Matching a target Debye temperature within a set of crystals of space group Pmm2

Which of 10 crystals of space group Pmm2 has a Debye temperature of 215.8 K, to within 10.0 K? To answer this, the Debye temperature is calculated candidate by candidate with PBEsol, using VASP.

The starting point is the volume per atom of the candidates, taken from earlier calculations and given in the following table.

<table>
<tr><th>candidate</th><th>volume per atom (Å³)</th></tr>
<tr><td>Al4As3P</td><td>22.3</td></tr>
<tr><td>GaIn3P4</td><td>24.0</td></tr>
<tr><td>RbCeSeO</td><td>30.5</td></tr>
<tr><td>Cs2TaNbO6</td><td>17.7</td></tr>
<tr><td>Al4Sb2AsP</td><td>25.3</td></tr>
<tr><td>SnPbSeS</td><td>26.5</td></tr>
<tr><td>BaZr2PbO6</td><td>14.6</td></tr>
<tr><td>Al2GaBAs4</td><td>20.4</td></tr>
<tr><td>TaMoN2</td><td>10.3</td></tr>
<tr><td>HgSnTeSe</td><td>27.4</td></tr>
</table>

Earlier results for crystals of space group Pmm2 show that those with a larger volume per atom mostly have a lower Debye temperature, and this guides the choice of the next candidate.

1. As the first candidate we take TaMoN2. Its Debye temperature comes out at 617.5 K.
2. To bring the value down toward the target, a crystal with a larger volume per atom is chosen next: HgSnTeSe, at 27.4 Å³, which gives 159.2 K.
3. From the last two results on a straight line, the target lies at about 25.3 Å³ in volume per atom. The run on Al4Sb2AsP (25.3 Å³) gives 341.3 K.
4. The straight line through the last two results hits the target near 26.7 Å³ in volume per atom. Of the crystals left, SnPbSeS is nearest, with 26.5 Å³. It comes out at 211.3 K.

With this value inside the tolerance, the crystal sought has been found, and the search ends after four runs.